**Density of BaFe2AsP (I4mm) as a function of strain along [110] under uniaxial stress**

The aim is to find the strain along [110] under uniaxial stress at which BaFe2AsP (I4mm) has a density of 6.452 g/cm³ within 0.005 g/cm³, using PBEsol calculations in VASP 6.6.1. Runs are available only at 0, +1.2, +2.4 and +3.6 %.

The first run, at 0 %, gives 6.546 g/cm³. Because stretching a crystal usually lowers its density, a value that is too high calls for a move toward +2.4 %. That run gives 6.485 g/cm³. From the last two runs, a straight line places the target at roughly +3.7 %, so the nearest available setting, +3.6 %, is run next and gives 6.452 g/cm³. With 6.452 g/cm³ at +3.6 %, the target of 6.452 g/cm³ is reached after three runs.